The question here is simple: which biaxial strain in the (0001) plane gives SnS2 (R-3m) a mean nearest-neighbour distance of 2.6353 Å, to within 0.0020 Å? We answer it step by step with rev-vdW-DF2 calculations in CP2K 2026.2. You cannot pick any setting you like, though. A run can be carried out at -1.6, -0.8, 0, +0.8 and +1.6 % only.

At 0 %, the first run comes out at 2.6257 Å. With the value currently too low, we can use the fact that stretching a crystal usually moves its atoms apart. This points us to +0.8 %, which gives 2.6346 Å. That is close enough to the target of 2.6353 Å, and we can stop.